At which thickness of a film with (100) faces does the band gap of GeO2 (rutile) come to 2.820 eV, within 0.020 eV? Calculations with rSCAN in VASP answer this. Before these calculations, all structures had been relaxed with PBEsol. Runs are available only at the following settings: 6.6, 8.9, 11.1 and 13.3 Å.

At 11.1 Å, the first result is 2.688 eV. Since the result falls short of the target and a single point gives no direction, a probe at 13.3 Å follows. It returns 2.595 eV. Wrong direction. Next: 8.9 Å, on the opposite side. Result: 2.809 eV. The result meets the target of 2.820 eV within tolerance. The search ends after three runs.

The following table records each run described above, in the order performed.

| thickness (Å) | band gap (eV) |
|---|---|
| 11.1 | 2.688 |
| 13.3 | 2.595 |
| 8.9 | 2.809 |